### Adjusting the lattice parameter a of CdSnO2 (P4mm) by pressure

This section follows a search for the pressure at which the lattice parameter a of CdSnO2 (P4mm) equals 3.850 Å within 0.002 Å, using r2SCAN+rVV10 in VASP. It is worth keeping in mind that the runs are limited to a fixed set of settings, namely 0, 1, 2 and 3 GPa.

At 0 GPa, the starting point, the result is 3.883 Å. As pressure usually shortens the lattice parameters, and the present value is too high, the search moves towards 2 GPa. With this setting we obtain 3.860 Å. A linear estimate based on the last two runs places the target at roughly 2.9 GPa. At 3 GPa, the closest setting we can use, the result is 3.851 Å. The result therefore meets the target of 3.850 Å within the tolerance, and we end the search.